Among 13 crystals of two elements, which one reaches a volume per atom of 21.57 Å³ within 1.00 Å³? The volume per atom is calculated for a single candidate at a time, using PBE+SOC in VASP 6.6.1. The mean atomic mass of each candidate is already known and is listed below.

```
candidate    structure  mean atomic mass (u)
TiS2                Cm                    37
PbTe         rock salt                   167
ScTe2         fluorite                   100
MnSi         rock salt                    42
ZrB2            P6/mmm                    38
CdTe       zinc blende                   120
CuI        zinc blende                    95
KBr          rock salt                    60
CdS        zinc blende                    72
TaN            WC type                    97
ZrO2                Pm                    41
PtTe2        CdI2 type                   150
TiTe         rock salt                    88
```

Earlier results for crystals of two elements show that those with a higher mean atomic mass mostly have a larger volume per atom, and we use this to guide the choice.

Our first choice is CdTe. Its volume per atom is 36.25 Å³. The value is too high. KBr has a lower mean atomic mass, namely 60 u, so it comes next, giving 37.64 Å³. The result for KBr moved away from the target, against the rule of thumb, so the mean atomic mass is not all that counts. We carry on with the search. To bring the result down, we choose TiS2, whose mean atomic mass is lower at 37 u. The calculation gives 21.75 Å³. This is the crystal we were looking for, and the search ends here.